Matching a chosen minimum direct gap within a set of crystals of three elements

We want to find, among 10 crystals of three elements, one with a minimum direct gap of 2.88 eV give or take 0.10 eV. Each candidate is calculated in turn using GPAW with HSE06@PBE. Structure relaxation was done in an earlier step, using r2SCAN.

The following table gives the mean atomic mass of each candidate, known before the search starts.

| candidate | structure | mean atomic mass (u) |
|---|---|---|
| AlAgSe2 | I-42d | 73 |
| MgZn7O8 | Cm | 38 |
| Ga2In3P5 | C2 | 64 |
| AlGa3Sb4 | P3m1 | 90 |
| BeMoO4 | F-43m | 28 |
| ZrSiO4 | Pmn2_1 | 31 |
| Cd4Te3S | Cm | 108 |
| KYS2 | R-3m | 48 |
| InAlN2 | Cm | 42 |
| Zr3HfSe8 | Amm2 | 90 |

For crystals of three elements, earlier calculations suggest that as mean atomic mass rises, minimum direct gap tends to fall. The choice of the next candidate follows this trend.

1. For Zr3HfSe8, the first candidate, we get 1.37 eV.
2. We need to go up, so we try Ga2In3P5, whose mean atomic mass of 64 u is lower. The calculation gives 1.71 eV.
3. That is too low, so we move to a crystal with a lower mean atomic mass: InAlN2, at 42 u. It gives 2.26 eV.
4. Too low, so we pick a candidate with a lower mean atomic mass. ZrSiO4 has 31 u and gives 4.58 eV.
5. A linear estimate from the last two results points to a mean atomic mass of roughly 39 u. We take MgZn7O8, at 38 u the nearest one left, and obtain 2.86 eV.

Since the value is within the tolerance, this is the crystal the search was meant to find.